Goal: find the pressure at which the lattice parameter c of CdSiAsCl (P3m1) equals 13.3999 Å to within 0.0100 Å. Method: vdW-DF-C09 calculations in SIESTA. The available settings are 0, 2, 4 and 6 GPa. Values between them cannot be run.

The first setting tried is 0 GPa, which gives 13.5349 Å. The next run uses 4 GPa and gives 13.3044 Å. This choice follows from two facts: the value so far is too high, and pressure usually shortens the lattice parameters. The linear estimate from the last two runs is about 2.3 GPa. At 2 GPa, the nearest available setting, the result is 13.4040 Å. This is within the tolerance, so the search ends.